Find, among 11 crystals of space group P3m1, one with an elastic constant C33 of 476.34 GPa within 20.00 GPa. Each candidate is calculated in turn with MACE-MPA-0 in MACE.

From earlier calculations, the candidates have the following values of volume per atom.

\begin{tabular}{lr}
\hline
candidate & volume per atom (Å³) \\
\hline
YGaInN3 & 12.50 \\
Sc2AlGaP4 & 23.60 \\
In6As5N & 27.23 \\
HgSiN2 & 12.52 \\
CdHg2Se3 & 30.86 \\
HfTa3As2C2 & 14.59 \\
NbAlCO & 12.60 \\
MgSnPbTe3 & 31.72 \\
ZrMoN & 13.85 \\
TiNbMo2N4 & 10.14 \\
ZrHfCN & 12.44 \\
\hline
\end{tabular}

Use the trend found earlier for crystals of space group P3m1: a larger volume per atom mostly means a lower elastic constant C33.

First, HgSiN2. Its elastic constant C33 comes out as 421.60 GPa. Since the value is too low, TiNbMo2N4 follows, its volume per atom being smaller at 10.14 Å³. It yields 743.68 GPa. The last two results, on a straight line, meet the target at a volume per atom of about 12.12 Å³. Nearest among those left: ZrHfCN, 12.44 Å³, giving 488.81 GPa. This is the one looked for. It agrees with 476.34 GPa within the tolerance.